# Finding the strain along [001] under uniaxial stress for a target density in CuPt3 (Pmmm)

The task is to find the strain along [001] under uniaxial stress that gives CuPt3 (Pmmm) a density of 18.146 g/cm³. The result may differ from the target by 0.010 g/cm³. Each run uses PBE in Quantum ESPRESSO. Runs can be carried out at -2.4, -1.2, 0, +1.2 and +2.4 % and at no other settings.

The first run is at 0 %. It gives 18.193 g/cm³. The last value was too high. It is known that stretching a crystal usually lowers its density. We therefore try +2.4 %. With this setting the result is 18.117 g/cm³.

By a linear estimate, the target lies at about +1.5 %. We take the nearest available setting, +1.2 %. The result is 18.143 g/cm³. The result lies within the tolerance. The search took three runs in total.